## Which of the crystals of four elements has the wanted Young's modulus

One candidate at a time, SevenNet-l3i5 calculations in SevenNet give the Young's modulus of 12 crystals of four elements, until one reaches 141 GPa within 6 GPa. For each candidate, the mean nearest-neighbour distance is already known from previous calculations:

```
candidate            mean nearest-neighbour distance (Å)
Ni6Ir2Si7Ge (Pm)                                   2.331
InCuAgSn (Pmn2_1)                                  2.725
AlGa3In2N6 (P31m)                                  1.969
Hf2NbMoN4 (I-4m2)                                  2.209
NbCo3Ru3Mo (Pm)                                    2.567
ZrHfPb2O6 (R3m)                                    2.130
Ba3Ti2TaO9 (P4/mmm)                                2.171
CoNiPt2Ge4 (Pm)                                    2.398
Y3Sc2AlN6 (P2/m)                                   2.278
CaZn2SnO4 (C2/m)                                   2.194
CsRbLu2Se4 (P-1)                                   3.011
SrCaSn2O6 (P4/mmm)                                 2.208
```

Previous work on crystals of four elements shows that their mean nearest-neighbour distances and Young's moduli mostly move in opposite directions, which guides the selection.

1. First comes SrCaSn2O6, whose Young's modulus is 209 GPa.
2. The last value is too high. A larger mean nearest-neighbour distance points to CoNiPt2Ge4, at 2.398 Å, which gives 97 GPa.
3. A straight line through the last two results puts the target at a mean nearest-neighbour distance of about 2.323 Å. Of the remaining candidates, Ni6Ir2Si7Ge comes nearest, with 2.331 Å, and it gives 139 GPa.

This result lies within the tolerance, which identifies the crystal being searched for.